## The strain along [010] under uniaxial stress at which AlGa4As5 (Imm2) reaches a chosen minimum direct gap

At which strain along [010] under uniaxial stress does AlGa4As5 (Imm2) have a minimum direct gap of 0.567 eV, within 0.007 eV? To find out, we run PBEsol calculations in GPAW 26.7.0 at several settings. Calculations are available only at 0, +0.75, +1.5 and +2.25 %, so the answer has to be chosen from among these settings.

A first calculation at 0 % yields 0.660 eV. We started at one end of the available settings, and the value there is too high. Only the settings on the opposite side can help, so the next run uses +1.5 % and yields 0.568 eV. With 0.568 eV at +1.5 %, the target of 0.567 eV is met, and the search ends after two runs.